The target is an electron affinity of 3.337 eV, with a tolerance of 0.090 eV. There are 8 films that contain nitrogen to choose from. We calculate them one at a time, with LDA in VASP 6.6.1. All structures had been relaxed in advance. That relaxation used PBEsol, a different method.

Here is a table of the band gap for all candidates. The values come from earlier calculations.

| candidate | crystal structure | film | band gap (eV) |
|---|---|---|---|
| ScAlN2(11-20) | P3m1 | 10.0 Å | 2.208 |
| Al5InN6(010) | C2/m | 8.9 Å | 0.296 |
| ScAl2InN4(11-20) | P3m1 | 6.6 Å | 1.494 |
| YSc3InN5(110) | I4mm | 4.6 Å | 0.787 |
| GaInN2(11-20) | P3m1 | 10.1 Å | 0.726 |
| ZnSnN2(11-20) | P3m1 | 6.8 Å | 0.184 |
| Ti2N2O(010) | Cmc2_1 | 12.0 Å | 1.933 |
| ScN(001) | rock salt | 4.5 Å | 0.322 |

Here is a useful pattern from earlier results. Among films that contain nitrogen, the electron affinity is mostly smaller when the band gap is larger. This guides the search.

1. We start with YSc3InN5(110). The calculation gives 2.789 eV.
2. The target is higher than this. We move to a crystal with a smaller band gap. That is ScN(001), at 0.322 eV. The result is 3.314 eV.

So this crystal matches the target of 3.337 eV. We can stop the search now.